### Finding a crystal with a chosen band gap among crystals with the fluorite structure

In this example we had 12 crystals with the fluorite structure and wanted to find one with a band gap of 3.69 eV, within 0.30 eV. We calculated the band gap with PBE in the unnamed plane-wave code, one candidate at a time.

Before starting, we collected the shortest interatomic distance of every candidate from earlier calculations, as shown in the following table.

```
candidate  shortest distance (Å)
TeO2                       2.332
YbSi2                      2.796
HfO2                       2.208
HfSi2                      2.711
ZrS2                       2.712
SrF2                       2.536
BeBr2                      2.808
MoS2                       2.576
PbF2                       2.598
ZrO2                       2.215
CdF2                       2.374
CaF2                       2.386
```

Our choice was guided by earlier results for crystals with the fluorite structure. In those, a larger shortest interatomic distance had mostly come with a smaller band gap.

The first candidate was TeO2, and its band gap came out as 0.82 eV.

We were below the target. Following the rule of thumb, we tried HfO2, whose shortest interatomic distance of 2.208 Å is smaller. The result was 3.75 eV.

Since this matched the target of 3.69 eV closely enough, we had found the crystal we wanted.